**A numerical search through crystals that contain indium for a wanted Debye temperature**

Using the unnamed code with r2SCAN, I determine which of 9 crystals that contain indium has a Debye temperature of 631.2 K, to within 20.0 K, by calculating one candidate after another. Known beforehand is the mean atomic mass of each candidate, as listed here:

| candidate | mean atomic mass (u) |
|---|---|
| AlGa2In3P6 (P31m) | 58.06 |
| LuGaIn2O6 (P-6m2) | 57.03 |
| Sc2InN3 (P4/mmm) | 41.13 |
| InAgTeSe (Pmm2) | 107.32 |
| YAlGaInO6 (R3) | 39.64 |
| In2CuBiSe2 (I-4m2) | 110.02 |
| AlGaInSb3 (Cm) | 96.13 |
| Ga3InP4 (P3m1) | 55.99 |
| ScInCu2O4 (P-3m1) | 43.86 |

Among crystals that contain indium, a higher mean atomic mass has mostly gone with a lower Debye temperature in earlier results. I let this guide my choice.

The first candidate is In2CuBiSe2, which gives 183.1 K. Since the result falls short of the target, I choose Sc2InN3, with a lower mean atomic mass of 41.13 u. It yields 706.1 K. A straight line through the last two results puts the target at a mean atomic mass of about 51.00 u. Among the remaining candidates, Ga3InP4 comes nearest (55.99 u). It gives 399.4 K. Linear estimate from the last two results: the target at a mean atomic mass near 44.76 u. The closest remaining candidate is ScInCu2O4, with 43.86 u, and it yields 401.9 K. I stopped the search after four runs. The results and the search rule point to a mean atomic mass between 41.13 u and 43.86 u for a crystal with a value near 631.2 K, yet no candidate I have not yet computed lies in this interval. Of the crystals computed, Sc2InN3 came closest, with 706.1 K.